The question was at which share of Y replaced by Hf the Debye temperature of YB2 (P6/mmm) reaches 746.45 K, within 4.00 K. I answered it with PBEsol calculations in Quantum ESPRESSO. The setup allows runs at 0, 33.3, 66.7 and 100 %, but not at any other setting.

Starting at 100 %, the calculation gave 720.34 K.

Because the starting run was at the edge of the settings and fell short, the candidates narrowed to one side. Running 66.7 % gave 745.46 K.

Since that falls inside the tolerance, no further runs were needed. In total it took two runs.